Calculations with PBEsol in VASP were used to determine the pressure at which Sc2Al2GaInN6 (C2) attains a density of 5.76 g/cm³, within 0.02 g/cm³. Within this study, runs can be made at 0, 4, 8 and 16 GPa and at no other setting.

We started at 0 GPa, which gives 5.57 g/cm³.

At this stage the result was too low. It is known that pressure raises the density, so 8 GPa was chosen next, giving 5.76 g/cm³. Since this result is within the tolerance, no further runs were needed. In total, the search took two runs.